The goal is a crystal with a formation energy of −0.3142 eV/atom. A deviation of up to 0.0700 eV/atom is accepted. There are 14 crystals that contain silver to choose from. We calculate them one by one with rSCAN in GPAW 26.7.0.

Earlier calculations provide the mean nearest-neighbour distance for each candidate, as listed in the table.

| candidate | structure | mean nearest-neighbour distance (Å) |
|---|---|---|
| Ag3Pb | Fm-3m | 2.9658 |
| AgAsO3 | R3m | 1.8112 |
| AgPb3 | Fm-3m | 3.3028 |
| SrAg2S2 | P-3m1 | 2.7276 |
| SrAg2Se2 | P-3m1 | 2.8157 |
| AgAu2Sn | P-6m2 | 2.8077 |
| Li7AgO4 | P-43m | 2.0420 |
| AgNO3 | R3m | 1.5274 |
| Ag2GeS3 | Cmc2_1 | 2.3111 |
| ScAgF4 | R-3m | 2.1440 |
| Mg2AgGe | F-43m | 2.9152 |
| NaAgBrCl | R3m | 2.8220 |
| AgGaS2 | I-42d | 2.3605 |
| AgPO3 | R3m | 1.6867 |

Earlier results for crystals that contain silver show that those with a larger mean nearest-neighbour distance mostly have a higher formation energy. This guides the choice of candidate. First comes AgPO3. Its result is −1.3257 eV/atom. The value falls short of the target. A larger mean nearest-neighbour distance is called for. Ag2GeS3 has 2.3111 Å and gives −0.3106 eV/atom. This is the crystal that was looked for. The search took two runs.